Calculations with PBE+D3(BJ) in GPAW are used to identify which of 9 crystals of space group Amm2 that contain nitrogen reaches a minimum direct gap of 0.755 eV, within 0.080 eV. The candidates are treated one at a time.

For each candidate, the formation energy is already known from previous calculations:

```
candidate  formation energy (eV/atom)
AlB5N6                        -0.9845
TiMoN2F4                      -1.9106
MoSiN2F4                      -1.8176
InB7N8                        -0.7365
InB5N6                        -0.5236
ScB7N8                        -0.9370
AlB7N8                        -1.0623
ScB5N6                        -0.7954
MoGeN2F4                      -1.4401
```

In crystals of space group Amm2 that contain nitrogen, as earlier calculations show, a higher formation energy mostly coincides with a smaller minimum direct gap. The search takes this tendency as its guide.

1. The search starts with TiMoN2F4, which gives 1.727 eV.
2. Too high, then. Moving to a higher formation energy leads to MoGeN2F4 (-1.4401 eV/atom), for which the calculation returns 2.648 eV.
3. Contrary to expectation, MoGeN2F4 lies further from the target. The formation energy alone does not decide the outcome, and the search goes on. Since the value is too high, the next candidate should have a higher formation energy. InB5N6, with -0.5236 eV/atom, gives 0.832 eV.

The result identifies this crystal as the one sought, which concludes the search.